### Selecting among crystals of space group R3 by elastic constant C13

The question here is which of 10 crystals of space group R3 has an elastic constant C13 of 98.0 GPa, within 3.0 GPa, with the elastic constant C13 calculated for one candidate at a time at the PBE level in CP2K.

Earlier calculations provide the formation energy for every candidate, as summarised below.

```
candidate   formation energy (eV/atom)
TiZn2GeO6                       -1.880
ScInO3                          -2.444
HfZn2GeO6                       -2.050
Mg2HfGeO6                       -2.574
Co3IrSi4                        -0.504
NaLiTa2O6                       -2.742
CsNaPb2F6                       -2.477
CoNi3Sn4                         0.123
NaLiTaNbO6                      -2.621
Mg2ZrGeO6                       -2.503
```

The choice of candidates was guided by earlier results for crystals of space group R3, in which a higher formation energy is mostly accompanied by a higher elastic constant C13. Mg2ZrGeO6 is taken as the first candidate and yields 65.5 GPa. The value lies below the target, which points to a candidate whose formation energy is higher. For TiZn2GeO6, with -1.880 eV/atom, the result is 97.2 GPa. This crystal is therefore the one that was sought, and the search ended there.